Question: at which pressure does the band gap of KF (rock salt) reach 7.2 eV, within 0.1 eV? Calculations with PBE in FLEUR MaX-R8.1 answer it. The geometries come from a prior relaxation with r2SCAN. The accessible settings are limited to 0, 4, 8 and 12 GPa.

The first run, at 0 GPa, gives 6.3 eV. An extreme setting was tried first, and its value is too low. The search therefore moves to the remaining side, starting with 8 GPa, which yields 7.1 eV. This lies within the tolerance of the target, so no further run is needed. Total: two runs.